The question is at which biaxial strain in the (11-20) plane the band gap of TiSi3O8 (R-3m) reaches 4.22 eV, within 0.01 eV. We answer it with LDA calculations in SIESTA. Structural relaxation was done beforehand, with PBEsol. Keep in mind that calculations are possible at -2.25, -1.5, -0.75 and 0 % and at no other settings.

Run 1 is made at 0 %. Result: 4.16 eV. Because the opening run was made at an extreme setting and already gave a value that is too low, the search can only move in one direction. We continue with -1.5 %, which yields 4.27 eV. The last two runs, joined by a straight line, point to roughly -0.82 %. At -0.75 %, the nearest setting available, the result is 4.22 eV. The result is within the tolerance, which completes the search. In total we made three runs.